The aim is to find the biaxial strain in the (010) plane at which ZrTiSn2 (Pmn2_1) has a density of 7.50 g/cm³, within 0.01 g/cm³. Method: PBEsol in the unnamed code. Calculations can be done at -2.25, -1.5, -0.75 and 0 % and at no other setting.

At 0 % the result is 7.43 g/cm³.
The current value is too low. It is known that stretching a crystal usually lowers its density. This points to -0.75 %, and the run there gives 7.47 g/cm³.
By a straight line through the last two points, the target lies at about -1.31 %. -1.5 % is the nearest setting and gives 7.50 g/cm³.
That result is close enough to 7.50 g/cm³. The search stops after three runs.